# Mean nearest-neighbour distance of BaNbAl2O6 (I-42m) as a function of pressure

BaNbAl2O6 (I-42m): vary pressure until the mean nearest-neighbour distance is 2.0323 Å (tolerance 0.0008 Å). Calculated with CHGNet 0.3.0 using the chgnet package. Runs are available only at 0, 2, 4 and 6 GPa.

First run at 0 GPa gives 2.0378 Å.

Because pressure usually brings the atoms closer together, a value that is too high calls for a step toward 2 GPa. Run at 2 GPa: 2.0320 Å. The result is close enough to 2.0323 Å. Search ends.